In this protocol the biaxial strain in the (001) plane is varied until the density of Zr2TiPb3O9 (Amm2), calculated with PBE in GPAW, matches 7.79 g/cm³ within 0.01 g/cm³. Runs are available at -1.5, -1, -0.5 and 0 % and at no other setting.

The first run, at 0 %, gives 7.75 g/cm³. As the current result is too low and stretching a crystal usually lowers its density, the search continues on the side this indicates, with -1 %. That run gives 7.83 g/cm³. The linear estimate from the last two runs places the target at roughly -0.50 %, so the next run is made at -0.5 %, the nearest setting available. It gives 7.79 g/cm³. The result therefore agrees with the target of 7.79 g/cm³ within the tolerance, and no further runs are needed.